A search was made for the pressure that brought the density of LiZr2BiSe6 (Pmm2) to 5.147 g/cm³, within 0.010 g/cm³, using calculations with PBEsol in VASP. Runs were possible only at the following settings: 0, 0.5, 1, 1.5 and 2 GPa.

The search began at 0 GPa, where the result was 5.082 g/cm³. The current value was too low, and because pressure raises the density, the search turned to the side this implied. At 0.5 GPa the result was 5.141 g/cm³. As this was within the tolerance, the search stopped at that point.